The task: find the pressure at which TiBiO3 (cubic perovskite) has a mean nearest-neighbour distance of 2.118 Å, within 0.001 Å. We calculate with PBEsol in GPAW 26.7.0. The answer has to come from a fixed set of settings, because runs are possible only at 0, 2, 4 and 8 GPa.

Our first setting is 0 GPa. It gives 2.125 Å. The last value is too high, and pressure usually brings the atoms closer together. So we step to 4 GPa, where the calculation returns 2.111 Å. If we draw a straight line through the last two results, it hits the target near 2.0 GPa. At 2 GPa, the nearest setting, we obtain 2.118 Å. With this value inside the tolerance, the search is complete after three runs.

For reference, the table sets out all the runs so far, from first to last.

| pressure (GPa) | mean nearest-neighbour distance (Å) |
|---|---|
| 0 | 2.125 |
| 4 | 2.111 |
| 2 | 2.118 |